Out of 9 crystals of space group P-4m2, the goal is one with a basal-plane lattice thermal conductivity at 300 K of 47.4 W/(m K), within 8.0 W/(m K). Candidates are calculated one after another with PBEsol in VASP 6.6.1.

Earlier calculations give the following Debye temperatures for the candidates:

| candidate | elastic Debye temperature (K) |
|---|---|
| AlInAs2 | 293 |
| Mg3HgS4 | 258 |
| ScAl2Ga3N6 | 602 |
| B2SbP | 635 |
| MgZnSe2 | 249 |
| Be4Te3Se | 352 |
| GaInAs2 | 272 |
| MgZnO2 | 463 |
| GeSiC2 | 881 |

For crystals of space group P-4m2, previous results suggest that the Debye temperature and the basal-plane lattice thermal conductivity at 300 K tend to rise together. So a candidate with a higher Debye temperature is likely to have a higher basal-plane lattice thermal conductivity at 300 K as well.

For GaInAs2, the first one tried, the basal-plane lattice thermal conductivity at 300 K is 18.2 W/(m K).

The result is below the target, so I moved to a crystal with a higher Debye temperature, namely AlInAs2 (293 K). That gives 21.7 W/(m K).

We are below the target, so I chose Be4Te3Se, which has a higher Debye temperature (352 K). The calculation gives 49.3 W/(m K).

So this crystal is the one, found after three runs.